Suppose we want the volume per atom of CsHgBr3 (cubic perovskite) to be 35.07 Å³, give or take 0.01 Å³. What strain along [111] under uniaxial stress is needed? Calculations with r2SCAN, using GPAW, will tell us. We are limited to a fixed set of settings here, namely -3, -2, -1 and 0 %, so no other values can be chosen.

The first run, at 0 %, gives 35.37 Å³. At the moment the value is too high. It helps to recall that stretching a crystal usually gives it more volume. Following this, we choose -1 %, and the result is 35.27 Å³. Fitting a straight line to the last two runs puts the target at about -3.0 %. Running at the nearest available setting, -3 %, we obtain 35.07 Å³. That falls within the tolerance, and the search is complete.

For reference, here are all of the runs from this example, in the order we made them.

\begin{tabular}{lr}
\hline
strain (\%) & volume per atom (Å³) \\
\hline
0 & 35.37 \\
-1 & 35.27 \\
-3 & 35.07 \\
\hline
\end{tabular}